Searching crystals of four elements for a target transverse speed of sound

This record asks which of 12 crystals of four elements has a transverse speed of sound of 1.649 km/s, to within 0.060 km/s. The transverse speed of sound is calculated for one candidate at a time with SevenNet-0 in SevenNet. Earlier calculations give the following values of mean nearest-neighbour distance for the candidates:

| candidate | structure | mean nearest-neighbour distance (Å) |
|---|---|---|
| Sr4Hf3NbO12 | P-1 | 2.178 |
| Li2Ga2SO3 | Pc | 1.963 |
| GdY3Ti4O12 | Pm | 2.090 |
| SrCaInPd2 | Cc | 2.907 |
| Sn2PbTe2Se | P3m1 | 3.131 |
| KHf2BiO6 | Amm2 | 2.146 |
| CdCoSn2O6 | R3 | 2.091 |
| ZrHf2NbN4 | P4/mmm | 2.212 |
| Ni2PdIrGe4 | Pm | 2.412 |
| Ti2Ta2NbIr5 | P4/mmm | 2.766 |
| Hf2TaNi2Si3 | Cm | 2.427 |
| CrW3C2N2 | Fmm2 | 2.113 |

Among crystals of four elements, a larger mean nearest-neighbour distance has mostly gone with a lower transverse speed of sound in earlier results. The search used this as a guide.

A first calculation for KHf2BiO6 returns 2.772 km/s.

To bring the value down, a candidate with a larger mean nearest-neighbour distance is needed. Ti2Ta2NbIr5, whose mean nearest-neighbour distance is 2.766 Å, gives 1.618 km/s.

That matches 1.649 km/s closely enough, so the search stops after two runs.